This part concerns Ni2Cu3 (C2/m). Using MACE-MPA-0 calculations in MACE 0.3.16, I search for the biaxial strain in the (001) plane at which its in-plane stress is −4.67 GPa, give or take 0.40 GPa. Runs are possible only at -2, -1, +1 and +2 %, so the answer has to come from these settings.

I started at +2 %, which gives 3.69 GPa.

The value so far was too high. Since more stretching needs more tensile stress, I moved to −1 %, on the side this points to, and obtained −2.24 GPa.

Fitting a line to the last two runs puts the target at about −2.2 %, so I went to −2 % as the nearest setting. It gives −4.83 GPa.

This result lies within the tolerance, and I ended the search at this point.